The strain normal to the plane of MnGa3Co3Pb (R3) should reach -2.795 % within 0.300 %. The biaxial strain in the (0001) plane is varied to find the point. Method: PBEsol, program: GPAW. The available settings are -2, -1, +1 and +2 %. No others can be run.

The search starts at -2 %, which gives 2.367 %. A crystal that is stretched in a plane usually gets thinner across it. The value so far is too high. So -1 % is tried next. It gives 1.213 %. By a straight line through the last two results, the target lies near +2.5 %. +2 % is the closest setting available. It yields -2.651 %. Target met: +2 % gives -2.651 %. Runs made: three runs.